The aim is to identify, among 12 films with (111) faces, a crystal with an ionisation energy of 7.7 eV within 0.2 eV, calculating the ionisation energy of one candidate after another with PBE in GPAW.

The table below lists the band gap for each candidate, taken from earlier calculations.

| candidate | crystal structure | film | band gap (eV) |
|---|---|---|---|
| Cs2PbCl6(111) | Fm-3m | 6.3 Å | 1.665 |
| Li4In2Te3(111) | – | 11 Å, In at the surface | 1.663 |
| Sr3H2F4(111) | – | 10 Å, H at the surface | 4.359 |
| Rb2Se(111) | antifluorite | 18.4 Å | 1.725 |
| SrF2(111) | fluorite | 10.1 Å | 6.273 |
| Si(111) | diamond | 12.5 Å, H-capped | 1.007 |
| Ca2BrF3(111) | – | 13 Å, Br at the surface | 4.308 |
| TeS3(111) | Im-3m | 9.6 Å | 0.217 |
| Cs2TeCl6(111) | Fm-3m | 18.7 Å | 2.791 |
| Mg2Ge(111) | antifluorite | 14.8 Å | 0.418 |
| Ca2HF3(111) | – | 13 Å, H at the surface | 4.574 |
| BaCl2(111) | fluorite | 17.1 Å | 5.324 |

Earlier results for films with (111) faces point to a tendency for the ionisation energy to be higher when the band gap is larger, and the search makes use of this.

The crystal Cs2TeCl6(111) comes first, and its ionisation energy turns out to be 6.1 eV. To bring the result up, a crystal with a larger band gap is needed, and BaCl2(111), with a band gap of 5.324 eV, gives 7.1 eV. Since the result lies below the target, the next candidate should have a larger band gap. The crystal SrF2(111), with 6.273 eV, gives 7.7 eV. This result lies within the tolerance, and the crystal is the one sought.